Using GFN1-xTB in tblite, we searched for the strain along [0001] under uniaxial stress giving a volume per atom of 17.384 Å³ for WMoSeS3 (P3m1), to within 0.030 Å³. The search was limited to the settings for which runs were possible, namely -3.6, -2.4, -1.2 and 0 %.

The first run, at -3.6 %, gave 17.201 Å³. -1.2 % came next and gave 17.552 Å³. It was chosen because the value had been too low and stretching a crystal usually gives it more volume. Following a straight line through the previous two runs to about -2.3 %, we ran at the nearest setting, -2.4 %, and obtained 17.372 Å³. That result lay close enough to the target of 17.384 Å³, so no further runs were made.